# Search over share of Ag replaced by Na for a chosen median optical transition energy of AlAg2BS4 (I-4)

Using PBEsol in VASP, I search for the share of Ag replaced by Na that gives AlAg2BS4 (I-4) a median optical transition energy of 5.63 eV, with a tolerance of 0.04 eV. Only the following settings can be used for a run: 0, 25, 50, 75 and 100 %.

The run at 25 % comes first and gives 5.83 eV. Too high so far. I need a second point to see the direction, and the run at 0 % gives 5.65 eV. The value is within the tolerance, which completes the search in two runs.